# Searching crystals of three elements for a chosen shear modulus

We want to find, among 12 crystals of three elements, a crystal whose shear modulus is 36.48 GPa, allowing 3.00 GPa. The shear modulus is calculated for one candidate after another with MACE-MPA-0 in MACE. The table below gives the volume per atom of the candidates, as found in earlier calculations.

| candidate | volume per atom (Å³) |
|---|---|
| Co3Cu2Pd (P3m1) | 12.2 |
| Ir3RuO8 (Immm) | 11.1 |
| Cd3Te2S (I-4m2) | 32.9 |
| MgCu4S5 (R3m) | 19.0 |
| CoNiSn2 (Pnnm) | 17.4 |
| Al3FePt4 (P3m1) | 14.8 |
| AlAuO2 (R-3m) | 11.5 |
| Hf2GeN4 (Pm) | 15.0 |
| Li6NiPb2 (P-62m) | 18.7 |
| LuCuO2 (R-3m) | 14.7 |
| Hf5NbN6 (P-3m1) | 11.6 |
| CdSnS2 (P4/mmm) | 22.9 |

Earlier results for crystals of three elements show that those with a larger volume per atom mostly have a lower shear modulus, and this guides the choice. For Cd3Te2S, the first candidate, the shear modulus is 13.20 GPa. We are below the target, so we move to a smaller volume per atom and take CdSnS2 (22.9 Å³). The result is 21.59 GPa. Too low. The next candidate, MgCu4S5, has a smaller volume per atom of 19.0 Å³ and gives 17.18 GPa. With MgCu4S5, the value went the wrong way despite the rule of thumb. Evidently the volume per atom is not the only factor, and the search goes on. Since the value is too low, we pick a candidate with a smaller volume per atom. That is Hf2GeN4, at 15.0 Å³, which yields 37.27 GPa. That matches the target of 36.48 GPa, so this crystal is the one sought.